Which of 11 crystals of three elements has a longitudinal speed of sound of 4.285 km/s, within 0.200 km/s? Longitudinal speed of sound is calculated one candidate at a time with SevenNet-0 in SevenNet. Each candidate with its known mean atomic mass:

| candidate | mean atomic mass (u) |
|---|---|
| AlCuAg (half-Heusler) | 66.1 |
| Cd2HgTe3 (Imm2) | 134.7 |
| TiTaO4 (P2_1/c) | 48.8 |
| Zr2TeC (P6_3/mmc) | 80.5 |
| VWN2 (Imm2) | 65.7 |
| ZnCdO2 (P3m1) | 52.4 |
| DyScTe2 (R-3m) | 115.7 |
| AlCuO2 (P3m1) | 30.6 |
| Hg5Te3Se2 (Cm) | 154.4 |
| Ba3SeO2 (P-3m1) | 87.2 |
| Hg6TeSe5 (P3m1) | 143.8 |

Earlier results for crystals of three elements show that those with a higher mean atomic mass mostly have a lower longitudinal speed of sound. This guides the choice.

The first candidate, Cd2HgTe3, gives 2.791 km/s. The value lies below the target, and a candidate with a lower mean atomic mass is taken: Ba3SeO2 (87.2 u), which gives 3.941 km/s. Linear estimate from the last two results: mean atomic mass about 73.0 u. Closest remaining is AlCuAg, at 66.1 u, giving 4.203 km/s. This is the crystal sought, found after three runs.